## Biaxial strain in the (10-10) plane as a handle on the volume per atom of Al5GaN6 (P31m)

In this exercise, the biaxial strain in the (10-10) plane is varied until the volume per atom of Al5GaN6 (P31m) lies within 0.020 Å³ of 10.249 Å³. The volume per atom is calculated with LDA in Quantum ESPRESSO. Keep in mind that calculations are possible at -1, 0, +1 and +2 % only.

At 0 %, the first run gives 10.395 Å³. So far the result is too high, and it is known that stretching a crystal usually gives it more volume. The search therefore continues with −1 % and obtains 10.258 Å³. That is close enough to 10.249 Å³ to lie within the tolerance, so the search stops after two runs.